In this example, the question is which of 14 crystals that contain bromine has an electronic permittivity of 2.9, within 0.1. We calculate the electronic permittivity for one candidate at a time, using PBEsol in VASP.

Earlier calculations give the minimum direct gap of each candidate, listed in the table below.

```
candidate     structure  minimum direct gap (eV)
LiBr        zinc blende                    4.859
Cs3BrCl2          P-3m1                    4.547
Cs2ZrBr6          Fm-3m                    2.740
Cs5Br4Cl           I4/m                    4.364
PbBrF            P4/nmm                    2.466
LiBrO3              R3m                    3.563
Cs2IBr          Heusler                    4.128
K2Ca2BrCl5         Cmmm                    4.454
LiBrF6              R-3                    3.763
Tl3IBr2           P-6m2                    1.607
Rb3I2Br          P4/mmm                    3.533
K2AgBr3           P-3m1                    2.391
CsZnBr3        P6_3/mmc                    3.241
YTlBr4             Cmmm                    2.752
```

Earlier results for crystals that contain bromine show that those with a larger minimum direct gap mostly have a lower electronic permittivity. We can use this to guide the choice.

We begin with CsZnBr3. Its calculated electronic permittivity is 3.6.

That is too high, so next is a crystal with a larger minimum direct gap: LiBrF6, at 3.763 eV. It gives 2.3.

From the last two results, a linear estimate points to a minimum direct gap of roughly 3.522 eV. We try Rb3I2Br, whose minimum direct gap of 3.533 eV is nearest, and obtain 3.3.

Using a straight line through the two latest results, the estimate is a minimum direct gap of about 3.625 eV. Of the candidates left, LiBrO3 (3.563 eV) is closest, and its result is 2.9.

This is the crystal we were looking for, so the search is finished.